### Screening crystals that contain indium for a crystal with a given density

Using PBE+D3(BJ) in VASP 6.6.1, we calculate the density of 11 crystals that contain indium one by one until a value of 3.1 g/cm³, within 0.1 g/cm³, turns up.

Here are the candidates with their known mean atomic masses:

```json
[
  {"candidate": "In4Se3S (P-6m2)", "mean atomic mass (u)": 91.03},
  {"candidate": "La3In (Cu3Au type)", "mean atomic mass (u)": 132.89},
  {"candidate": "InB5N6 (P-6m2)", "mean atomic mass (u)": 21.08},
  {"candidate": "ZnIn6SiN8 (P3m1)", "mean atomic mass (u)": 55.90},
  {"candidate": "InCuI4 (P3m1)", "mean atomic mass (u)": 114.33},
  {"candidate": "VInSe4 (Pmn2_1)", "mean atomic mass (u)": 80.27},
  {"candidate": "In2Se2S (P3m1)", "mean atomic mass (u)": 83.93},
  {"candidate": "VInAs2Cl2 (Amm2)", "mean atomic mass (u)": 64.42},
  {"candidate": "InBi2SbTe4S2 (Pm)", "mean atomic mass (u)": 122.91},
  {"candidate": "InTe (P6_3/mmc)", "mean atomic mass (u)": 121.21},
  {"candidate": "InAlN2 (Amm2)", "mean atomic mass (u)": 42.45}
]
```

Earlier results for crystals that contain indium show that those with a higher mean atomic mass mostly have a higher density. We use this to guide the choice.

The calculation for ZnIn6SiN8, our first candidate, gives a density of 6.5 g/cm³.

The value is above the target. A lower mean atomic mass is therefore sought, and InB5N6 (21.08 u) is calculated next, giving 3.1 g/cm³.

That matches the target within the tolerance. This crystal is the one we were looking for.